Runs with PET-OMAD-S in UPET are to find the share of P replaced by N at which the density of GaP (R-3m) is 5.57 g/cm³, within 0.10 g/cm³. Runs are possible only at 0, 25, 50, 75 and 100 %.

At 75 % the result is 5.36 g/cm³. The result is too low. To find the direction, a run at 50 % follows: 4.94 g/cm³. Away from the target. Switching to the other side, 100 % gives 5.85 g/cm³. The search ends with no setting in tolerance. The results for the neighbouring settings 75 % and 100 % bracket the target of 5.57 g/cm³. 75 % comes closest, at 5.36 g/cm³. Interpolating linearly between them gives about 86 %.